**Choosing the biaxial strain in the (001) plane for a desired lattice thermal conductivity at 300 K in TiCoSb (half-Heusler)**

The aim of this search is to find the biaxial strain in the (001) plane at which the lattice thermal conductivity at 300 K of TiCoSb (half-Heusler) reaches 15.72 W/(m K), within 0.20 W/(m K). The question is answered with PET-OMAD-S calculations in UPET. Runs can be carried out only at -1.2, 0, +1.2 and +2.4 %, so the answer has to be found among these settings.

The search begins at 0 %, where the result is 18.43 W/(m K). The result so far is too high, but with only one point the direction of change is not yet known. A second run at −1.2 % gives 19.46 W/(m K). The last two runs define a straight line that crosses the target at about +3.2 %. Of the available settings, +2.4 % is closest, and it yields 15.80 W/(m K). This result lies close enough to the target, so no further runs are needed.